This search looked for the pressure that brought the density of AlGa3B2N6 (Amm2) to 3.965 g/cm³, with a tolerance of 0.008 g/cm³, using vdW-DF-cx in SIESTA. The set of settings at which runs could be made was restricted to 0, 0.5, 1 and 2 GPa.

At 0 GPa, the first run gave 3.922 g/cm³. The run left the value too low. As pressure raises the density, the setting was moved to 0.5 GPa, and the result was 3.970 g/cm³. This met the tolerance, and no further runs were needed. In total, two runs were made. Interpolated between the runs, the setting for exactly 3.965 g/cm³ was about 0.448 GPa.